Calculations with PET-MAD-S 1.6 in UPET were used to find the strain along a shortest lattice vector under uniaxial stress giving GeSb2Te2Se2 (single layer) a mean nearest-neighbour distance of 2.846 Å, within 0.001 Å. Only the settings 0, +0.75, +1.5 and +2.25 % were available for the runs.

The run at 0 % came first and gave 2.858 Å. After the first run at an extreme setting gave a value that was too high, the search was limited to settings on one side. The result for +0.75 % was 2.854 Å.

From the last two runs, a linear estimate pointed to about +2.25 %. At +2.25 %, the nearest setting available, the result was 2.846 Å. The value lay within the tolerance, which ended the search.